## On locating a prescribed elastic constant C44 among crystals of space group R3

Among 12 crystals of space group R3, a crystal is sought whose elastic constant C44 is 102 GPa, to within 3 GPa. For this purpose the elastic constant C44 is calculated candidate by candidate with PET-OMat-S using UPET. Values of the volume per atom are available from earlier calculations for all candidates and are summarised in the following table.

| candidate | volume per atom (Å³) |
|---|---|
| Fe3RuC4 | 8.87 |
| TiMn2MoO6 | 11.76 |
| CrCuGe2O6 | 10.28 |
| CoNi2TeO6 | 10.86 |
| YV3O6 | 11.54 |
| ScIn3O6 | 12.95 |
| InFe3O6 | 11.21 |
| Co3PtSi4 | 11.81 |
| SrFeReAsO6 | 13.57 |
| ScBBi2O6 | 14.44 |
| ScAlFe2O6 | 10.44 |
| Co3RuSi3Ge | 11.89 |

The selection makes use of the observation, from earlier results for crystals of space group R3, that a larger volume per atom is mostly accompanied by a lower elastic constant C44.

A value of 62 GPa results for CoNi2TeO6, the first candidate. The value is too low. The next candidate is therefore CrCuGe2O6, whose volume per atom is smaller, at 10.28 Å³, and for which 64 GPa is obtained. This result is too low, so a crystal with a smaller volume per atom is taken next: Fe3RuC4, with a volume per atom of 8.87 Å³. It gives 101 GPa. This crystal is therefore the one that was sought, and the search ends.